Which of 9 crystals of the WC type has a minimum optical phonon frequency of 571 cm⁻¹, within 20 cm⁻¹? We calculate the minimum optical phonon frequency with AM05 in SIESTA 5.4.2, one candidate at a time. Earlier calculations provide the following values of the mean nearest-neighbour distance for the candidates.

```
candidate  mean nearest-neighbour distance (Å)
WC                                      2.1918
WN                                      2.1848
TaN                                     2.2151
VN                                      2.0457
SrLa                                    3.8769
TiAl                                    2.8375
WSi                                     2.5084
NbN                                     2.2177
WGe                                     2.5695
```

Among crystals of the WC type, a larger mean nearest-neighbour distance mostly goes with a lower minimum optical phonon frequency, as earlier results show. The search uses this to choose its candidates.

1. A first calculation for WN yields 483 cm⁻¹.
2. This is too low, so the next candidate has a smaller mean nearest-neighbour distance: VN, with 2.0457 Å. It gives 582 cm⁻¹.

This value meets the target of 571 cm⁻¹, so the search has found its crystal.